### Screening crystals of space group R-3m by density

This search looks for a density of 4.976 g/cm³, within 0.200 g/cm³, among 11 crystals of space group R-3m, calculating one candidate at a time with r2SCAN+rVV10 in VASP 6.6.1. The candidates and their known mean atomic masses:

```
candidate    mean atomic mass (u)
CdBr2                        90.7
MgCl2                        31.7
FeNi3                        58.0
Bi2Te3                      160.2
TaS2                         81.7
AlSiSe                       44.7
GeBi2Te2Se2                 129.1
ZrS2                         51.8
La2Se3                      102.9
LiYTe2                       87.8
HfNCl                        76.0
```

Earlier results for crystals of space group R-3m show that a higher mean atomic mass mostly goes with a higher density. This guides the choice.

1. Candidate one is CdBr2, at 5.229 g/cm³.
2. Above the target. Next is LiYTe2, whose mean atomic mass is lower at 87.8 u, giving 5.112 g/cm³.

This crystal fits the target, and no further candidates are needed.